**Selecting a crystal by density among crystals that contain oxygen**

This search looks among 10 crystals that contain oxygen for a density of 8.8 g/cm³, within 0.1 g/cm³, calculating one candidate at a time with RPBE+D3(BJ) in the unnamed code. The mean atomic mass of each candidate is already known and is listed below.

<table>
<tr><th>candidate</th><th>structure</th><th>mean atomic mass (u)</th></tr>
<tr><td>SnO2</td><td>rutile</td><td>50.2</td></tr>
<tr><td>FeO</td><td>rock salt</td><td>35.9</td></tr>
<tr><td>MgO</td><td>rock salt</td><td>20.2</td></tr>
<tr><td>SiO2</td><td>I4/mmm</td><td>20.0</td></tr>
<tr><td>CoO</td><td>rock salt</td><td>37.5</td></tr>
<tr><td>CaO</td><td>rock salt</td><td>28.0</td></tr>
<tr><td>CdO</td><td>rock salt</td><td>64.2</td></tr>
<tr><td>NiO</td><td>rock salt</td><td>37.3</td></tr>
<tr><td>MnO2</td><td>P-3m1</td><td>29.0</td></tr>
<tr><td>MnO</td><td>rock salt</td><td>35.5</td></tr>
</table>

In earlier results for crystals that contain oxygen, crystals with a higher mean atomic mass mostly show a higher density, and the candidates are chosen accordingly. The first candidate is SnO2, with a density of 7.0 g/cm³. CdO follows, as its mean atomic mass of 64.2 u is higher and the last result was too low. The result is 8.8 g/cm³. With the target of 8.8 g/cm³ met within the tolerance, this crystal is the one that was looked for.